A search of crystals of space group Cm for a prescribed band gap

The question considered here is which of 11 crystals of space group Cm has a band gap of 2.2 eV, within 0.1 eV. The band gap is calculated for one candidate at a time with revPBE+D3(BJ) in GPAW. Structural relaxation preceded these calculations and was carried out with PBEsol. The mean atomic mass is already known for each candidate and is listed below:

| candidate | mean atomic mass (u) |
|---|---|
| Al5InAs6 | 58.3 |
| Al5Sb2As2P | 55.9 |
| Al5SbAs3P | 51.2 |
| Al5Ga2InN8 | 31.3 |
| ZnCd2TeSe2 | 96.0 |
| Ga5InAs2P4 | 61.4 |
| AlGaIn2N4 | 47.8 |
| Al4GaInN6 | 31.4 |
| Al5Sb3AsP | 60.6 |
| Al5InP6 | 36.3 |
| Al5InAs5P | 54.6 |

The selection is guided by a trend found earlier for crystals of space group Cm: those with a higher mean atomic mass tend to have a smaller band gap.

For ZnCd2TeSe2, the first candidate, the calculation yields 0.8 eV. This is too low, so a crystal with a lower mean atomic mass is taken next: Al5InAs6, whose mean atomic mass is 58.3 u. It gives 1.5 eV. A lower mean atomic mass is called for, as the last value was too low. For Al4GaInN6, with a mean atomic mass of 31.4 u, the calculation gives 2.2 eV. This crystal is the one sought, and the search concludes after three runs.